It was to be found at which biaxial strain in the (001) plane the density of states near the Fermi level of Zr2Ni (I4/mcm) comes to 1.209 states/eV per atom, within 0.006 states/eV per atom. For this, calculations were run with PBEsol in VASP. Structural relaxation had been carried out beforehand with PBE. The answer has to be looked for among 0, +1, +2 and +3 %, since runs are possible at these settings only.

A value of 1.167 states/eV per atom was obtained from the first run, at +2 %.

Too low a value was obtained, and one run does not show which way to go. A second run at +3 % gave 1.212 states/eV per atom.

This agrees with the target of 1.209 states/eV per atom within the tolerance. In total, two runs were made.